We calculate the Debye temperature of 16 crystals that contain oxygen one by one with MACE-MPA-0 in MACE until one lands within 10 K of 279 K. The table below lists the known mean atomic mass of each candidate.

| candidate | structure | mean atomic mass (u) |
|---|---|---|
| La5YO9 | P3m1 | 61.8 |
| TiZnO3 | Pna2_1 | 32.2 |
| Si3Se2O4 | C2 | 34.0 |
| ScGaCu2O4 | P-6m2 | 38.2 |
| LuScO3 | P-3m1 | 53.6 |
| Na2Li2TaNb3O12 | R3 | 35.6 |
| Hf2SnPb3O9 | P3m1 | 82.8 |
| Zr2TiSiO8 | I-4m2 | 32.2 |
| SrRuO3 | cubic perovskite | 47.3 |
| Sr2ZrNbO6 | P4/mmm | 45.5 |
| Y2TeO6 | R-3 | 44.6 |
| Na2TaNbO6 | R-3 | 41.6 |
| CsLi6BiO6 | R-3m | 34.3 |
| ScAl2GaO6 | R3 | 26.5 |
| SiSn3O8 | R-3 | 42.7 |
| MgCo5O6 | Cm | 34.6 |

Earlier results for crystals that contain oxygen show that a higher mean atomic mass mostly goes with a lower Debye temperature. This guides the choice of the next candidate.

First, CsLi6BiO6 yields 490 K. The result exceeds the target. We move to a higher mean atomic mass and take La5YO9 (61.8 u), which yields 279 K. This crystal fits the target of 279 K, and the search stops here.